We want the biaxial strain in the (001) plane at which SiGe3Sn2N8 (Cm) has a minimum direct gap of 1.055 eV, to within 0.007 eV. The runs use PBEsol in VASP. The available settings are 0, +0.5, +1 and +1.5 %. There are no runs at any other setting.

The first run is at 0 % and gives 1.142 eV. Too high at an extreme setting means the search can only move one way. The next run uses +1 % and returns 1.051 eV. Inside the tolerance. The search finishes after two runs.